## Density of LaN (rock salt) as a function of strain along [001] under uniaxial stress

At which strain along [001] under uniaxial stress does LaN (rock salt) reach a density of 7.096 g/cm³, within 0.007 g/cm³? Runs with PBEsol in Quantum ESPRESSO answer this. Only -2.4, -1.2, 0, +1.2 and +2.4 % are open for calculation.

Run 1: 0 %, result 7.033 g/cm³. As stretching a crystal usually lowers its density, a value that is too low calls for a step toward -1.2 %. That run gives 7.068 g/cm³.

The last two runs put the target at about -2.2 % on a straight line. The closest setting, -2.4 %, gives 7.101 g/cm³. This result is close enough to 7.096 g/cm³, and the search ends.